There are 13 crystals that contain calcium to choose from. The aim is a band gap of 1.1 eV, within 0.1 eV. Candidates are calculated one after the other with PBEsol in VASP 6.6.1.

Earlier calculations give the formation energy for every candidate. The following table lists them.

| candidate | structure | formation energy (eV/atom) |
|---|---|---|
| CaLa2TiO6 | R-3 | −3.381 |
| Sr2Ca2As2O | Cmm2 | −1.686 |
| Ca2MgHgI2N2 | Cmm2 | −0.731 |
| CaCd2As2 | P-3m1 | −0.583 |
| Ba2Ca2Mn3HgO8 | P4/mmm | −2.185 |
| CaMnO3 | I4/mcm | −2.404 |
| Ca2Ge2Te3Se3 | Cm | −0.654 |
| CaRhO3 | Cmcm | −1.828 |
| BaCa2PbO | P4/mmm | −1.471 |
| Ca2AuBrO2 | R-3m | −2.131 |
| CaCl2 | fluorite | −2.422 |
| Na4SrCaV8O24 | P422 | −2.517 |
| CaPd2P2 | I4/mmm | −0.917 |

Earlier results for crystals that contain calcium show a pattern. Those with a higher formation energy mostly have a smaller band gap. This guides the choice of candidates. The first candidate is CaPd2P2. Its band gap comes out as 0.0 eV. The value is too low. A lower formation energy is called for, so BaCa2PbO comes next (−1.471 eV/atom). The result is 0.0 eV. Too low. We move to a lower formation energy and select Ca2AuBrO2, with −2.131 eV/atom. There the value is 2.8 eV. On a linear estimate, the target corresponds to a formation energy of about −1.730 eV/atom. The nearest remaining candidate is Sr2Ca2As2O, with a formation energy of −1.686 eV/atom. It yields 1.1 eV. The result matches the target of 1.1 eV. This crystal is the one sought.